### Matching a target ionisation energy in MgGeN2 (P3m1) through the thickness of a film with (11-20) faces

Using HSE06 in VASP 6.6.1, I searched for the thickness of a film with (11-20) faces at which MgGeN2 (P3m1) has an ionisation energy of 6.024 eV, within 0.020 eV. All calculations start from structures already relaxed with PBEsol. Settings other than 4.8, 6.4, 8 and 9.6 Å could not be run, so only those values are covered.

The first run, at 8 Å, gives 5.707 eV. That is too low, and one run doesn't show which way to go, so the second run is at 9.6 Å. It gives 5.621 eV. Since the result got worse, the next try is on the opposite side, at 6.4 Å, with 5.861 eV. Right direction, not far enough. Going further to 4.8 Å gives 6.011 eV. Close enough: the result is within tolerance, and four runs were needed in total.